The task is to find a crystal among 8 films that contain sulfur whose ionisation energy is 4.208 eV. A deviation of 0.070 eV is allowed. We calculate one candidate after another with AM05 in SIESTA 5.4.2. Before these calculations, all structures were relaxed with r2SCAN. Earlier calculations give the band gap of every candidate. These values are listed below.

| candidate | crystal structure | film | band gap (eV) |
|---|---|---|---|
| Cd4TeS3(11-20) | R-3m | 7.8 Å | 0.37 |
| AlGaS3(001) | C2/m | 20.3 Å | 1.52 |
| Zn3SO2(110) | Cmc2_1 | 10.2 Å | 1.92 |
| CdPbTeS(11-20) | R3m | 6.3 Å | 1.93 |
| SrS(001) | rock salt | 12.0 Å | 2.57 |
| Lu2S3(0001) | R-3c | 6.0 Å | 1.96 |
| Zn2Cd3Se2S3(11-20) | R3m | 8.1 Å | 1.95 |
| Cd5SeS4(11-20) | R3m | 6.2 Å | 1.95 |

For films that contain sulfur, earlier results link two properties. A larger band gap mostly comes with a lower ionisation energy. We pick candidates with this in mind.

The first candidate is AlGaS3(001). Its ionisation energy comes out as 6.246 eV. This is too high. So we pick a crystal with a larger band gap: SrS(001), with 2.57 eV. It gives 4.180 eV. The result is close enough to the target. This crystal is the answer.